**Search among crystals that contain oxygen for a given density**

14 crystals that contain oxygen. Looking for a density of 3.99 g/cm³ (within 0.20 g/cm³). One calculation per candidate, PET-MAD-S 1.6 in UPET.

Candidates and their mean atomic mass, known in advance:

| candidate | structure | mean atomic mass (u) |
|---|---|---|
| AlAgTe2O8 | P2/c | 43 |
| W2MoS8O | Cmmm | 61 |
| Hf2N2O | Cmc2_1 | 80 |
| Ba2Sn3PbO9 | P4/mmm | 65 |
| V2O5 | Cmmm | 26 |
| Y2Tl2S3O | Pm | 87 |
| Sc2GaInO6 | P-3m1 | 37 |
| Nb3WO8 | P2/m | 49 |
| Sr2MgWO6 | P4/mbm | 48 |
| ScAl2InO6 | P2_1/c | 31 |
| ZrTiO4 | I-4m2 | 34 |
| Nb2Pb2O7 | Fd-3m | 65 |
| HfSnO4 | R-3m | 60 |
| GeSn3O8 | Cmmm | 46 |

For crystals that contain oxygen, a higher mean atomic mass mostly goes with a higher density. That is from earlier results. We use it to pick the next candidate.

Began with Nb2Pb2O7, which gives 7.67 g/cm³. Too high. Next comes V2O5, whose mean atomic mass is lower at 26 u. Its result is 3.81 g/cm³. That matches the target of 3.99 g/cm³. This is the crystal we looked for.